The task is to find, among 15 crystals that contain palladium, a crystal with a longitudinal speed of sound of 5.103 km/s, within 0.040 km/s. Each candidate is calculated in turn with EAM in LAMMPS 22 Jul 2025. Earlier work has given us the volume per atom for all candidates, shown in the following table.

| candidate | structure | volume per atom (Å³) |
|---|---|---|
| Ni2PdPt | R3m | 12.99 |
| Co2Ni2PdPt3 | Amm2 | 12.80 |
| Ag6AuPd | P4/mmm | 16.58 |
| Co2NiPd | Pmmm | 12.18 |
| Co3Pd | Imm2 | 12.18 |
| Cu7Pd | Fm-3m | 12.25 |
| Co6NiPd | Pmm2 | 11.65 |
| FeCoPdPt | Pmmm | 12.96 |
| FeCo4Pd | Cm | 11.87 |
| TaPd8 | I4/mmm | 15.15 |
| Fe3Ni4Pd4Pt | Pmm2 | 12.67 |
| FeCo2Pd3 | Cm | 13.19 |
| Fe4CoPd5 | P4/mmm | 13.32 |
| CoNiPdPt | P4mm | 12.90 |
| AgPd3 | Cmmm | 15.17 |

For crystals that contain palladium, earlier results suggest a simple guide: a larger volume per atom usually comes with a lower longitudinal speed of sound. We start with FeCoPdPt, whose longitudinal speed of sound comes out as 4.656 km/s. That is too low, so the next candidate should have a smaller volume per atom: FeCo4Pd, with 11.87 Å³. It gives 5.085 km/s. With this result within the tolerance, we have found our crystal after two runs in total.